Lattice parameter c of Ti3Bi4O12 (I4/mmm) as a function of pressure

For Ti3Bi4O12 (I4/mmm), the pressure is sought that gives a lattice parameter c of 32.11 Å, with a tolerance of 0.05 Å. All runs use r2SCAN in VASP. Only the settings 0, 2.5, 5 and 7.5 GPa are available for the calculations.

Run 1, at 0 GPa, gives 32.78 Å. The current result is too high. It is known that pressure usually shortens the lattice parameters, so the search moves to 5 GPa, where the value is 32.12 Å. This meets the target of 32.11 Å within the tolerance, and the search stops here.